Here, 11 crystals that contain hafnium are candidates. One of them should have a maximum zone-centre phonon frequency without LO shift of 559.12 cm⁻¹, within 30.00 cm⁻¹. The candidates are calculated one by one with PBE, using VASP. Values of mean nearest-neighbour distance from earlier calculations are available for all candidates. They are shown here.

```json
[
  {"candidate": "HfS2 (P4_2/nmc)", "mean nearest-neighbour distance (Å)": 2.53},
  {"candidate": "Hf3CN2 (I4/mmm)", "mean nearest-neighbour distance (Å)": 2.27},
  {"candidate": "HfIn (CsCl type)", "mean nearest-neighbour distance (Å)": 3.06},
  {"candidate": "Hf3Ag (Cu3Au type)", "mean nearest-neighbour distance (Å)": 3.09},
  {"candidate": "Hf3InN4 (Pm-3m)", "mean nearest-neighbour distance (Å)": 2.30},
  {"candidate": "HfTiPb2O6 (Fm-3m)", "mean nearest-neighbour distance (Å)": 2.16},
  {"candidate": "HfSi3O8 (P2)", "mean nearest-neighbour distance (Å)": 1.79},
  {"candidate": "HfTiGe2 (R-3m)", "mean nearest-neighbour distance (Å)": 2.63},
  {"candidate": "HfSn3O8 (P2)", "mean nearest-neighbour distance (Å)": 2.06},
  {"candidate": "Hf2CN (P-3m1)", "mean nearest-neighbour distance (Å)": 2.29},
  {"candidate": "SrZrHfSnO6 (R3m)", "mean nearest-neighbour distance (Å)": 2.13}
]
```

For crystals that contain hafnium, earlier results indicate that a larger mean nearest-neighbour distance mostly goes with a lower maximum zone-centre phonon frequency without LO shift. The candidates are chosen with this in mind. For HfTiPb2O6, taken first, a maximum zone-centre phonon frequency without LO shift of 798.94 cm⁻¹ is found. The value is too high. The next candidate, HfS2, has a larger mean nearest-neighbour distance (2.53 Å). For it, 375.22 cm⁻¹ is obtained. The target is placed at a mean nearest-neighbour distance of about 2.37 Å by a straight line. The nearest candidate left is Hf3InN4, with 2.30 Å. It gives 457.99 cm⁻¹. This is too low. So a crystal with a smaller mean nearest-neighbour distance is taken next: Hf3CN2, with 2.27 Å. It gives 568.00 cm⁻¹. This crystal meets the requirement. The search is finished after four runs.